Which of 14 films with (010) faces that contain copper has a work function of 3.492 eV, within 0.060 eV? We calculate work function for one candidate at a time, at the PBEsol level with GPAW 26.7.0.

Previously calculated values of the mean nearest-neighbour distance for all candidates are collected in the table that follows.

| candidate | crystal structure | film | mean nearest-neighbour distance (Å) |
|---|---|---|---|
| Al4Cu(010) | Immm | 7.7 Å | 2.66 |
| CuPdSn2(010) | Pnnm | 10.6 Å | 2.63 |
| Ca2Cu(010) | Pnma | 8.3 Å | 2.75 |
| Cu2GeSe3(010) | Cc | 5.9 Å | 2.38 |
| TiCuMo2(010) | – | 9 Å, Cu at the surface | 2.55 |
| AlCu(010) | P2_1/m | 4.1 Å | 2.43 |
| CuIrGe2(010) | Pnnm | 9.8 Å | 2.45 |
| CuSe2(010) | Pnnm | 9.2 Å | 2.41 |
| Al5Cu3Ag2(010) | C2/m | 4.1 Å | 2.54 |
| MgAl2Cu(010) | Cmcm | 4.6 Å | 2.52 |
| NiCu5(010) | C2/m | 11.3 Å | 2.47 |
| CdCuGe(010) | Ima2 | 12.7 Å | 2.61 |
| In8CuAu(010) | C222 | 17.9 Å | 2.73 |
| CuRuBC(010) | Amm2 | 5.3 Å | 1.86 |

Earlier results for films with (010) faces that contain copper indicate that those with a larger mean nearest-neighbour distance mostly have a smaller work function, which is used to guide the search.

The first candidate, CuSe2(010), gives a work function of 5.109 eV.

Next is Ca2Cu(010), whose mean nearest-neighbour distance of 2.75 Å is larger. Its result is 2.994 eV.

Next comes Al4Cu(010), whose mean nearest-neighbour distance of 2.66 Å is closest to the linear estimate of 2.67 Å. Its result is 4.513 eV.

Linear estimation from the latest pair suggests a mean nearest-neighbour distance near 2.72 Å, so In8CuAu(010) (2.73 Å) is next, yielding 3.974 eV.

The search concluded without a match. Based on the results obtained and the rule guiding the selection, the desired crystal should have a mean nearest-neighbour distance between 2.73 Å and 2.75 Å, yet none of the remaining untried candidates falls within this range. The closest computed value, 3.974 eV, was found for In8CuAu(010).